At which biaxial strain in the (0001) plane does the minimum direct gap of BN (P6_3/mmc) reach 4.87 eV, to within 0.01 eV? Calculations with G0W0@PBE in ABINIT 10.8.3 answer this. The structures used here were relaxed in advance at the rev-vdW-DF2 level. Runs are possible only at -0.75, 0, +0.75 and +1.5 %.

A first run is made at 0 %. It gives 4.96 eV. Too high. The direction is not yet known, so a second run is made at +0.75 %. It gives 4.87 eV. That is within the tolerance, so the search ends here.